At which pressure does the lattice parameter c of CuBSe2 (I-42d) reach 9.567 Å, within 0.020 Å? We answer this with PET-OMAD-S calculations in UPET. Only the settings 0, 3, 6 and 12 GPa are available for runs.

The first run, at 0 GPa, gives 9.630 Å. The current value is too high. Since pressure usually shortens the lattice parameters, we choose 3 GPa, and the result is 9.517 Å. The target 9.567 Å falls between the results of the neighbouring settings 0 GPa and 3 GPa. Both are outside the tolerance, so no setting succeeds. The nearest is 3 GPa with 9.517 Å, and a line through both results crosses the target at roughly 1.7 GPa.